**Locating a chosen density among crystals that contain bromine**

Calculations with r2SCAN, carried out in the unnamed code for one candidate after another, are used to find which of 12 crystals that contain bromine has a density of 3.282 g/cm³ within 0.200 g/cm³. Each candidate's mean atomic mass is known beforehand and appears in the table below.

```
candidate,mean atomic mass (u)
HBr (Cmc2_1),40.46
KBr (CsCl type),59.50
Tl2Br (cubic Laves),162.89
Mo2Br (cubic Laves),90.60
RbBr (CsCl type),82.69
CsBr (CsCl type),106.41
K2Br (antifluorite),52.70
CsGeBr3 (cubic perovskite),89.05
ZnTlBr3 (cubic perovskite),101.89
PbSbBrO2 (Cmcm),88.17
Ag2BrCl (R-3m),82.77
NbBr3 (P4/mmm),83.15
```

Among crystals that contain bromine, a higher mean atomic mass has mostly gone together with a higher density in earlier results, and the search makes use of this.

For Ag2BrCl, the first candidate, the calculation gives 6.041 g/cm³. Being too high, the value points to a lower mean atomic mass. Accordingly, HBr (40.46 u) is calculated next, giving 2.800 g/cm³. According to a straight line through the two most recent results, the target corresponds to a mean atomic mass of about 46.75 u. Of the crystals not yet calculated, K2Br, with 52.70 u, lies nearest, and it gives 1.913 g/cm³. With K2Br, the result departs from the target rather than approaching it. This shows that the mean atomic mass is not all that matters, and the search continues. With the last value too low, RbBr is taken next, as its mean atomic mass (82.69 u) is higher. The calculation yields 3.910 g/cm³. With the last value too high, KBr is taken next, as its mean atomic mass (59.50 u) is lower. The calculation yields 3.144 g/cm³. Since this falls within the tolerance, the search is complete and this crystal is the answer.